**Finding the share of P replaced by As that gives CdSnP2 (I-42d) a chosen density**

This part searches for a value of the share of P replaced by As that brings the density of CdSnP2 (I-42d) to 5.00 g/cm³. Results within 0.04 g/cm³ count as a match. The method is r2SCAN, and the program is VASP. The set of possible settings is 0, 25, 50, 75 and 100 %, and no others can be run.

The first run, at 0 %, gives 4.77 g/cm³. The first result, taken at the outermost setting, was under the target. The search can only move one way from there, so 50 % followed, giving 5.20 g/cm³.

A straight line through the last two runs reaches the target at about 27 %. The nearest available setting is 25 %. It gives 4.99 g/cm³. The target of 5.00 g/cm³ is met within the tolerance. The search took three runs.